Among 11 crystals that contain titanium, we look for one whose bulk modulus comes to 408.85 GPa, allowing 8.00 GPa. The bulk modulus is obtained with MACE-MPA-0 in MACE 0.3.16, candidate by candidate.

Each candidate has a volume per atom known from earlier calculations. These values appear in the following table.

```
candidate	structure	volume per atom (Å³)
TiNbN2	P-3m1	10.39
TiCr2Mo3N6	P-31m	9.45
Ti5Al6Rh	P4/mmm	15.77
NaLaTi2O6	P4/mmm	11.96
Sc2TiPbO6	Pmn2_1	12.36
Sr2HfTiO6	P4/m	13.10
Ti2NbMoN4	P4/mmm	10.12
KLaZrTiO6	P2/m	13.30
CaTiTeO2	P4/mmm	18.27
Ti2VSi4Ge2	C222	14.21
TiTaO4	I-4m2	12.54
```

Within crystals that contain titanium, earlier results show the bulk modulus mostly falling as the volume per atom rises, so that a larger volume per atom points to a lower bulk modulus. This guides the selection. A first calculation, for Sr2HfTiO6, yields a bulk modulus of 162.58 GPa. Below the target as it is, this result calls for a crystal with a smaller volume per atom. The choice falls on TiCr2Mo3N6, with 9.45 Å³, which gives 409.87 GPa. The crystal sought is therefore this one, found within the tolerance of the target after two runs.